Which of the crystals of space group Pm-3m has the wanted minimum optical phonon frequency

Among 11 crystals of space group Pm-3m, the question is which has a minimum optical phonon frequency of 79 cm⁻¹, within 3 cm⁻¹. To answer it, candidates are calculated in turn with BEEF-vdW in VASP 6.6.1.

Before the search begins, the mean atomic mass is already available for every candidate, as shown below.

| candidate | mean atomic mass (u) |
|---|---|
| Hf3CdN4 | 88.0 |
| Y3AlO | 61.9 |
| Ti4C3N | 30.2 |
| Ca3InO | 50.2 |
| Y3ScO | 65.5 |
| Y3GaO | 70.5 |
| Ba3InO | 108.6 |
| MgHf3N4 | 77.0 |
| Sr3InO | 78.7 |
| Hf3CuN4 | 81.9 |
| Y3InO | 79.5 |

Within crystals of space group Pm-3m, the minimum optical phonon frequency has mostly been lower where the mean atomic mass is higher, according to earlier results. This rule, limited to crystals of space group Pm-3m, steers the choice of candidates.

1. First calculated is Ca3InO, and the result is 105 cm⁻¹.
2. That is too high, so the next candidate has a higher mean atomic mass: Y3AlO, with 61.9 u. It gives 146 cm⁻¹.
3. The rule of thumb fails for Y3AlO, whose result lies further from the target. Something besides the mean atomic mass plays a part, and the search continues. Since the result lies above the target, we turn to a crystal with a higher mean atomic mass. This is Hf3CuN4, at 81.9 u, and it gives 80 cm⁻¹.

With this result the search is complete, and this is the crystal that was looked for.